## Finding the right biaxial strain in the (111) plane for a target maximum atomic spin moment of Mn3Ge (Cu3Au type)

The question here: at what biaxial strain in the (111) plane does the maximum atomic spin moment of Mn3Ge (Cu3Au type) reach 2.364 μB, within 0.005 μB? We answer it with WC calculations in FLEUR. Before these calculations, the crystal structures were relaxed with a different method, r2SCAN. Keep in mind that the runs are limited to -0.8, 0, +0.8 and +1.6 %.

Our first calculation is at −0.8 %, and it gives 2.294 μB. We started at the edge of the range and landed too low. From here the search can only go one way, so we try 0 %. This gives 2.334 μB. The last two runs, joined by a straight line, point to roughly +0.60 %. We take +0.8 %, the nearest option, which gives 2.364 μB. That meets the target, so we stop after three runs.